# Ti7CoCu8 (Pmm2): adjusting strain along [001] under uniaxial stress to reach a set mean nearest-neighbour distance

We looked for the strain along [001] under uniaxial stress at which Ti7CoCu8 (Pmm2) has a mean nearest-neighbour distance of 2.5966 Å, to within 0.0009 Å, using EAM in LAMMPS. The possible settings were -3, -1.5, 0, +1.5 and +3 %, and runs were restricted to these.

The first run, at 0 %, gave 2.5920 Å. The value was below the target. Since the direction was not yet known, we tried -1.5 % next and got 2.5943 Å. Following a straight line through the last two points, the target should be reached near -3.0 %. We used -3 %, the nearest available setting, and obtained 2.5987 Å. Results for -3 % and -1.5 %, two neighbouring settings, enclosed the target of 2.5966 Å. Both lay outside the tolerance, so the search stopped without a match. Of the two, -3 % was closer with 2.5987 Å, and a linear estimate put the target at about -2.3 %.